This workflow looks for the biaxial strain in the (001) plane that brings the strain normal to the plane of FeNi3 (Cu3Au type) to −2.4 %, allowing a deviation of 0.2 %, and answers the question with EAM calculations in LAMMPS 22 Jul 2025. No runs can be made between the listed settings, which are -2, -1, +1 and +2 %.

A first calculation at −2 % yields 2.3 %. It is known that a crystal that is stretched in a plane usually gets thinner across it. With the value so far too high, the workflow continues on the side this indicates and calculates −1 %, which yields 1.2 %. Drawing a straight line through the two most recent results puts the target near +2.3 %, so the next run uses the closest available setting, +2 %, and obtains −2.4 %. The result is within the tolerance, so the workflow accepts it and stops the search.